## Screening crystals of space group Pmc2_1 that contain silicon for a target formation energy

The aim is to identify, among 12 crystals of space group Pmc2_1 that contain silicon, a crystal whose formation energy is −0.686 eV/atom within 0.010 eV/atom. Candidates are calculated sequentially with LDA, using VASP.

The candidates and their volume per atom, known from earlier calculations, are as follows.

<table>
<tr><th>candidate</th><th>volume per atom (Å³)</th></tr>
<tr><td>Mn2CoIrSi2</td><td>11.963</td></tr>
<tr><td>CoNiSiGe</td><td>11.998</td></tr>
<tr><td>ZrPt2Si3</td><td>15.795</td></tr>
<tr><td>NbPt2Si3</td><td>14.913</td></tr>
<tr><td>CoNi3Si2</td><td>10.303</td></tr>
<tr><td>Ni2SiGe</td><td>12.192</td></tr>
<tr><td>TaPt2Si3</td><td>14.902</td></tr>
<tr><td>VPt2Si3</td><td>13.921</td></tr>
<tr><td>Pt2MoSi3</td><td>14.390</td></tr>
<tr><td>TiCoNi2Si2</td><td>11.640</td></tr>
<tr><td>CoPdSi2</td><td>12.667</td></tr>
<tr><td>SiGeSn2N4</td><td>12.885</td></tr>
</table>

Within crystals of space group Pmc2_1 that contain silicon, earlier results associate a larger volume per atom mostly with a lower formation energy, which guides the choice.

1. Starting with CoNiSiGe, the calculated formation energy is −0.497 eV/atom.
2. With the value too high, the next choice is TaPt2Si3, whose volume per atom of 14.902 Å³ is larger. The calculation gives −0.681 eV/atom.

This meets the target within the tolerance, and the crystal sought is thus identified.